Here the aim is to find, among 11 crystals that contain selenium, one with an effective hole mass of 0.499 mₑ, within 0.030 mₑ. The calculations use rev-vdW-DF2 in VASP 6.6.1 and cover one candidate at a time.

The table below lists the minimum direct gap of each candidate. These values come from earlier calculations.

| candidate | structure | minimum direct gap (eV) |
|---|---|---|
| SnPbSeS | Amm2 | 0.68 |
| Sb4Te2Se3S | Cm | 0.40 |
| Ga3InSe3S | P3m1 | 0.46 |
| Ge3SnSe4 | P2_1/m | 0.64 |
| Mo4TeSe4S3 | Pm | 1.14 |
| GeBi2Se4 | R3m | 0.35 |
| ZrSn4Se2S8 | P3m1 | 1.00 |
| Sn2SeS | Pmc2_1 | 0.83 |
| PtSnSe2S2 | P2/m | 0.52 |
| WMo3Se8 | P-6m2 | 1.31 |
| Ge3PbSe4 | Pm | 0.72 |

Earlier work on crystals that contain selenium gives a rule. A larger minimum direct gap mostly means a larger effective hole mass. The search follows this rule.

Mo4TeSe4S3 is the first candidate. Its effective hole mass is 1.105 mₑ.

Since this is too high, PtSnSe2S2 is chosen next. Its minimum direct gap, 0.52 eV, is smaller. It gives 0.487 mₑ.

That matches the target. No further crystal needs to be checked.